At which thickness of a film with (11-20) faces does the electron affinity of CdTe (wurtzite) come to 3.590 eV, within 0.020 eV? Calculations with SCAN in VASP 6.6.1 are used to answer this. Geometries come from a prior relaxation with r2SCAN. The available settings are limited to 6.9, 9.2, 11.5 and 13.8 Å.

The search begins at 11.5 Å, which gives 3.830 eV.

The value is too high. A single run gives no direction, so a second run follows at 13.8 Å, giving 3.933 eV.

The change moved away from the target. A run on the other side, at 9.2 Å, gives 3.727 eV.

Moving further in the same direction to 6.9 Å gives 3.601 eV.

This meets the target within the tolerance. The search ends after four runs.